# Search over share of C replaced by Ge for a wanted lattice parameter a of TiTa2NbC4 (Cmmm)

Calculations with LDA in VASP were used to find the share of C replaced by Ge at which TiTa2NbC4 (Cmmm) has a lattice parameter a of 6.2004 Å, within 0.0200 Å. The answer has to be looked for among 0, 6.25, 12.5 and 25 %, since runs are possible at these settings only.

The first run, at 12.5 %, gave 6.3794 Å. Too high a value was obtained, and one run does not show which way to go. A second run at 6.25 % gave 6.2962 Å. Going further in the same direction, a run at 0 % was made, giving 6.2076 Å. The target of 6.2004 Å is met within the tolerance, so no further runs were needed.